The aim was to find which of 9 crystals of space group Cm had a shear modulus of 33.20 GPa, within 3.00 GPa. The shear modulus was calculated for one candidate at a time with PET-OMat-S in UPET.

Earlier calculations had already given the mean nearest-neighbour distance for every candidate, as shown in the following table.

| candidate | mean nearest-neighbour distance (Å) |
|---|---|
| YSc4InN6 | 2.2640 |
| WMoAs2P2 | 2.3777 |
| YZr2Al3Ni3 | 2.5861 |
| Zn2Cd3Se2S3 | 2.4514 |
| Si9SnC2 | 2.0982 |
| W2P3N | 2.0459 |
| Au4AsP5 | 2.2992 |
| Ca4I5Br3 | 3.0152 |
| Al3Ga2As3P2 | 2.4182 |

Earlier results for crystals of space group Cm showed that those with a larger mean nearest-neighbour distance mostly had a lower shear modulus. This guided the choice of candidates. The first candidate was Zn2Cd3Se2S3, with a shear modulus of 21.14 GPa. The value fell short of the target, so the search moved to a smaller mean nearest-neighbour distance, taking WMoAs2P2 (2.3777 Å). It gave 100.97 GPa. From the last two results, a straight line pointed to a mean nearest-neighbour distance of about 2.4403 Å. The remaining crystal closest to this was Al3Ga2As3P2, with 2.4182 Å. Its result was 42.00 GPa. No crystal was found. Over three runs, the computed values, together with the search rule, narrowed the expected mean nearest-neighbour distance to the range from 2.4182 Å to 2.4514 Å. No untried candidate lay in this range. The closest computed value was 42.00 GPa, for Al3Ga2As3P2.